Searching films with (10-10) faces for a target surface energy

Search among 12 films with (10-10) faces for a surface energy of 2.40 J/m² within 0.10 J/m², calculating one candidate at a time with PBEsol in Quantum ESPRESSO. From earlier calculations, the candidates have the following mean nearest-neighbour distances.

```
candidate         crystal structure    film  mean nearest-neighbour distance (Å)
TiNbAlC(10-10)                P-3m1   8.0 Å                                 2.25
CdS(10-10)                 wurtzite  14.3 Å                                 2.48
LiC6(10-10)                  P6/mmm   7.5 Å                                 1.48
CaLiP(10-10)                  P-62m  12.0 Å                                 2.67
Ti2NbAl3(10-10)               P-3m1   3.9 Å                                 2.67
NaLaTe2(10-10)                 R-3m   6.6 Å                                 3.04
HfTiN2(10-10)                 P-3m1  10.5 Å                                 2.13
HfN(10-10)                NiAs type   8.1 Å                                 2.20
MnFeTe2(10-10)                P-3m1  10.6 Å                                 2.57
MgZnCdTe3(10-10)             P6_3mc  11.6 Å                                 2.69
VMoN2(10-10)                  P-3m1   7.2 Å                                 2.01
CoCu3Sn4(10-10)               P-3m1  10.4 Å                                 2.55
```

In earlier results for films with (10-10) faces, the surface energy is mostly lower when the mean nearest-neighbour distance is larger. This is used to pick candidates. Run 1 is Ti2NbAl3(10-10), with surface energy at 2.07 J/m². The result is too low, so MnFeTe2(10-10) follows, its mean nearest-neighbour distance smaller at 2.57 Å. Result 0.76 J/m². Against the rule of thumb, MnFeTe2(10-10) lies further from the target. Mean nearest-neighbour distance is not the whole story. Continuing. With the value too low, VMoN2(10-10) is tried next for its smaller mean nearest-neighbour distance of 2.01 Å. Result: 2.44 J/m². This crystal lies within tolerance of the target, and the search is complete.